### Solution sheet: lattice parameter a of crystals of space group Pmma that contain copper

Which of 8 crystals of space group Pmma that contain copper has a lattice parameter a of 4.34 Å, within 0.04 Å? The lattice parameter a is calculated for one candidate at a time, with PBEsol in GPAW.

For every candidate, the mean atomic mass is already available:

| candidate | mean atomic mass (u) |
|---|---|
| ZnCu | 64.46 |
| CuAuSn2 | 124.48 |
| NiCuSn2 | 89.91 |
| CuAu | 130.26 |
| InCuSn2 | 103.95 |
| AlCu | 45.26 |
| TiCu | 55.71 |
| CuAgSn2 | 102.21 |

We choose by mean atomic mass. For crystals of space group Pmma that contain copper, a higher mean atomic mass has mostly gone with a larger lattice parameter a. First candidate: CuAgSn2. Result: 5.30 Å. This is too high, so we need a lower mean atomic mass. AlCu has 45.26 u. Its result is 4.32 Å. So this is the crystal we wanted. It meets 4.34 Å.